Screening electron affinities of sheets that contain iodine

Goal: find, among 9 sheets that contain iodine, a crystal whose electron affinity is 5.344 eV within 0.010 eV. Calculations use PBE in GPAW 26.7.0, one candidate at a time. Known mean nearest-neighbour distances of the candidates, taken from earlier calculations:

```
candidate,mean nearest-neighbour distance (Å)
AlCuI4,2.7815
CoI2,2.7910
MgCd3I8,2.9887
ZnCdI4,2.9125
In2TlI3,3.2656
BiSbI6,3.0680
Mg3CdI8,2.9598
AsI3,2.8941
MnI2,2.9167
```

Previous data on sheets that contain iodine link a larger mean nearest-neighbour distance to a smaller electron affinity in most cases, and that steers which candidate comes next. First candidate: MgCd3I8, with an electron affinity of 3.985 eV. With the value too low, CoI2 comes next for its smaller mean nearest-neighbour distance of 2.7910 Å, and it gives 5.344 eV. That matches the target within tolerance, and the search ends with this crystal.